# Finding the pressure that gives Sr2AlSbO6 (Fm-3m) the wanted band gap

To find the pressure that gives Sr2AlSbO6 (Fm-3m) a band gap of 2.7 eV (within 0.1 eV), I ran VASP with PBE+D4 at several settings. Keep in mind that the settings are limited to 0, 5, 10, 15 and 20 GPa.

The starting point was 15 GPa, which gave 3.0 eV. That was above the target, and one run can't show the direction. A second run at 5 GPa gave 2.4 eV.

Drawing a straight line through the last two points gives about 10.0 GPa. The closest I could run was 10 GPa, which gave 2.7 eV. This lies within the tolerance of the target. The search took three runs.